**Screening films with (110) faces for a target surface energy**

Which of 9 films with (110) faces has a surface energy of 1.43 J/m², within 0.05 J/m²? To find out, the surface energy is calculated with r2SCAN in VASP, one candidate at a time. Earlier calculations already provide the mean nearest-neighbour distance of each candidate, listed in the table below.

| candidate | crystal structure | film | mean nearest-neighbour distance (Å) |
|---|---|---|---|
| ZrSiO4(110) | I4_1/amd | 7.0 Å | 1.7193 |
| V2RuMo(110) | Heusler | 6.4 Å | 2.5505 |
| CdSnAs2(110) | I-42d | 4.3 Å | 2.5594 |
| Zn2CdO3(110) | I4/mmm | 4.5 Å | 2.1224 |
| Cs2NaInCl6(110) | Fm-3m | 14.8 Å | 2.7571 |
| HgSe(110) | zinc blende | 8.7 Å | 2.5998 |
| PbS(110) | rock salt | 10.4 Å | 2.8585 |
| TlCuSe2(110) | I-42d | 4.1 Å | 2.4003 |
| CdGeP2(110) | I-42d | 8.1 Å | 2.3519 |

Among films with (110) faces, the mean nearest-neighbour distance and the surface energy tend to move in opposite directions in earlier results, so a larger mean nearest-neighbour distance points to a lower surface energy. This helps decide where to look. The search starts with HgSe(110), which gives 0.17 J/m². That is too low, so the next candidate should have a smaller mean nearest-neighbour distance: Zn2CdO3(110), with 2.1224 Å. It gives 0.66 J/m². The result falls short, which calls for a crystal with a smaller mean nearest-neighbour distance. The choice falls on ZrSiO4(110), at 1.7193 Å, and the calculation gives 1.42 J/m². This is within the tolerance of the target value, so this crystal is the answer.